Picking one of the crystals that contain germanium by its mean nearest-neighbour distance

Among 11 crystals that contain germanium, find one with a mean nearest-neighbour distance of 2.41 Å (tolerance 0.03 Å). Calculations: r2SCAN in VASP, one candidate per run. The table gives the mean atomic mass, known beforehand for all candidates.

| candidate | mean atomic mass (u) |
|---|---|
| GeSnPb2 (P3m1) | 151.44 |
| CoPd3Si2Ge2 (Pm) | 72.45 |
| MgGeO3 (Pnma) | 28.99 |
| HfSi2GeO8 (C222) | 36.27 |
| GePb (P-3m1) | 139.91 |
| TiNiGePb (Pmn2_1) | 96.60 |
| Si2GeN4 (R3m) | 26.40 |
| Mg2GePbO4 (Cm) | 49.05 |
| Ni2SiGe (P2_1/c) | 54.53 |
| TiNbSiGe (Pmm2) | 60.37 |
| GeSnO4 (P6_3mc) | 42.56 |

The choice uses a trend from earlier results for crystals that contain germanium: where the mean atomic mass is higher, the mean nearest-neighbour distance is mostly larger too. Starting with GePb: 2.67 Å. Since the value is too high, the next candidate is TiNiGePb, whose mean atomic mass is lower (96.60 u). Result: 2.57 Å. Linear estimate: the target sits at a mean atomic mass near 27.30 u. Of the remaining candidates, Si2GeN4 (26.40 u) is closest, giving 1.84 Å. Joining the last two results by a straight line, the target falls at a mean atomic mass of about 81.21 u. Next is CoPd3Si2Ge2, at 72.45 u: 2.40 Å. It matches 2.41 Å, which ends the search after four runs.